We want the share of Ta replaced by Nb at which TaC (rock salt) has a Debye temperature of 567 K, give or take 6 K. I used PET-OMAD-S in UPET to find it. I can only run it at 0, 25, 50, 75 and 100 %.

Starting at 25 %, I got 507 K. The result falls short of the target. One run can't tell me which way to move, so I tried 50 % as well. It came out at 531 K. The change went the right way but fell short. Going on to 75 % gives 566 K. That is close enough to the target of 567 K, and I stopped there.